# Finding a crystal with a given electron affinity among films that contain aluminium

The search covers 10 films that contain aluminium, with the goal of an electron affinity of 1.924 eV within 0.100 eV. One candidate at a time is calculated with r2SCAN, run in the unnamed plane-wave code. The band gap of each candidate is already known from earlier calculations and is listed in the table below.

\begin{tabular}{lrrr}
\hline
candidate & crystal structure & film & band gap (eV) \\
\hline
NaAlO2(11-20) & R-3m & 4.3 Å & 3.0 \\
ScAlMgO4(11-20) & R3m & 4.9 Å & 4.0 \\
AlGaInAs3(010) & – & 10 Å, As at the surface & 1.2 \\
AlGa4InN6(010) & Cm & 4.9 Å & 1.6 \\
Al2GaIn2As5(11-20) & R3m & 8.3 Å & 1.5 \\
Al2In2S5O(100) & C2 & 4.5 Å & 1.1 \\
Sr3Al2O6(101) & I4/mmm & 11.0 Å & 2.8 \\
AlGa2InSb4(11-20) & R3m & 8.8 Å & 1.0 \\
Al2CuAgTe4(100) & I-42m & 12.1 Å & 1.0 \\
Al5SbAs3P(11-20) & R3m & 6.1 Å & 0.4 \\
\hline
\end{tabular}

Among films that contain aluminium, a larger band gap has mostly gone together with a smaller electron affinity in earlier results, and the search uses this as a guide.

1. The first calculation, for Al2CuAgTe4(100), yields an electron affinity of 4.324 eV.
2. The value is above the target. The next candidate therefore has a larger band gap: NaAlO2(11-20), at 3.0 eV, gives 1.956 eV.

The result falls within the tolerance, so this crystal is the one sought, found after two runs.